The question is which strain along [001] under uniaxial stress gives MgO (P4_2/mnm) a mean nearest-neighbour distance of 1.9498 Å, with a tolerance of 0.0007 Å. PBEsol calculations in Quantum ESPRESSO 7.5 settle it. The choice is limited to -2, -1, 0, +1 and +2 %, since calculations are possible at these settings and at no others.

The search begins at +2 %, with a result of 1.9598 Å.

It is known that stretching a crystal usually moves its atoms apart. Because the current value is too high, the next run used 0 % and obtained 1.9531 Å.

The last two runs, joined by a straight line, point to about -1.0 %. At -1 %, the nearest available setting, the result is 1.9499 Å.

The target is met at -1 %, with 1.9499 Å. That took three runs.